**Reaching a chosen Drude plasma energy in AlRu (CsCl type) by adjusting pressure**

Our aim is to tune the pressure until the Drude plasma energy of AlRu (CsCl type) equals 7.85 eV within 0.02 eV, with every step computed using PBE in VASP. For this question we are restricted to runs at 0, 2.5, 5 and 10 GPa.

We begin at 0 GPa, where the calculation yields 7.68 eV. The first run already used a setting at one end of the available range, and its value came out too low. Only settings on one side of it are therefore left to try, so the search moves on to 2.5 GPa, which gives 7.77 eV.

A linear estimate from the last two runs places the target at roughly 4.7 GPa, so the next run is at the nearest available setting, 5 GPa. It gives 7.85 eV. Since this is within the tolerance, no further runs are needed, and the search ends after three runs.

To close this part, the table below summarizes every run in the sequence in which it was carried out.

\begin{tabular}{lr}
\hline
pressure (GPa) & Drude plasma energy (eV) \\
\hline
0 & 7.68 \\
2.5 & 7.77 \\
5 & 7.85 \\
\hline
\end{tabular}